The question is which of 12 crystals of space group Pmm2 has a band gap within 0.060 eV of 0.433 eV. LDA calculations in GPAW are done for one candidate at a time. Before the calculations, the structures were relaxed using r2SCAN+D3(BJ). Known values of mean atomic mass for each candidate are given in the table.

\begin{tabular}{lr}
\hline
candidate & mean atomic mass (u) \\
\hline
AlB3PN3 & 16.6 \\
W2SeS3 & 90.5 \\
W2Se3S & 106.1 \\
Ta3MoTe2Se6 & 114.0 \\
InB3PN3 & 27.5 \\
Pt3MoTe2Se6 & 117.5 \\
NbW3Se8 & 106.3 \\
Nb2ReWS8 & 67.7 \\
AlBP2 & 24.9 \\
NbReW2S8 & 75.3 \\
ZnSn3O4 & 60.7 \\
GaB3PN3 & 21.9 \\
\hline
\end{tabular}

For crystals of space group Pmm2, earlier results indicate that the band gap is mostly smaller when the mean atomic mass is higher. This rule guided the next choice.

Starting with NbReW2S8, the calculated band gap is 0.000 eV.

Because the result is too low, ZnSn3O4 is calculated next, as its mean atomic mass of 60.7 u is lower. It gives 0.463 eV.

The result matches the target of 0.433 eV, so this is the crystal sought. The search took two runs.